Goal: find the biaxial strain in the (001) plane at which HfTiPb2O6 (I4/m) has a minimum direct gap of 2.33 eV (±0.01 eV). All runs used PBE in VASP. Runs are only available at -2.25, -1.5, -0.75 and 0 %.

Starting at 0 %: 2.37 eV. The value from the first run, at the edge of the available settings, is too high. That leaves one direction only, and -1.5 % gives 2.28 eV.

A linear estimate from the last two runs points to about -0.67 %, so I ran the nearest setting, -0.75 %: 2.33 eV. That meets the target of 2.33 eV within the tolerance, so no further runs are needed.